Worked example: choosing from crystals of space group P-43m by bulk modulus

Worked exercise: from a list of 9 crystals of space group P-43m, identify one with a bulk modulus of 46 GPa, give or take 5 GPa. The calculations use PBEsol in GPAW and are done one by one.

The table below gives the mean nearest-neighbour distance of each candidate, taken from earlier calculations.

| candidate | mean nearest-neighbour distance (Å) |
|---|---|
| In4SbP3 | 2.59 |
| Zr3SnC4 | 2.18 |
| Sn5C3 | 2.32 |
| Li3NbTe4 | 2.67 |
| Zn3HgTe4 | 2.65 |
| Si5C3 | 1.99 |
| Nb4Co4Si3Ge | 2.41 |
| Ge5C3 | 2.09 |
| Mg3Ag2Se4 | 2.62 |

Earlier results for crystals of space group P-43m show that those with a larger mean nearest-neighbour distance mostly have a lower bulk modulus. We use this to guide the choice.

The first candidate is Ge5C3, whose bulk modulus comes out at 137 GPa. Too high, so a larger mean nearest-neighbour distance is wanted. We take Nb4Co4Si3Ge (2.41 Å), which yields 207 GPa. The value for Nb4Co4Si3Ge lies further from the target than before. The mean nearest-neighbour distance is evidently not all that counts, and we proceed. To bring the value down, we move to Li3NbTe4, whose mean nearest-neighbour distance of 2.67 Å is larger. Its result is 8 GPa. A linear estimate from the last two results points to a mean nearest-neighbour distance of roughly 2.62 Å. Among those not yet tried, Mg3Ag2Se4 lies nearest with 2.62 Å, and we obtain 51 GPa. This crystal is therefore the one we wanted, found after four runs.